For Ge (P4_32_12), the electron affinity should be 3.800 eV, within 0.006 eV. Which thickness of a hydrogen-capped film with (100) faces gives this? r2SCAN calculations in GPAW are used to find out. We can run the calculation at 5.9, 8.9, 11.9 and 14.8 Å only.

First run: 8.9 Å. Result: 3.753 eV. The result is too low. To find which way to go, the next run is at 5.9 Å. It gives 3.690 eV.

The last step made things worse. So the next setting is 14.8 Å, on the opposite side. There we get 3.801 eV. That is close enough. The search took three runs.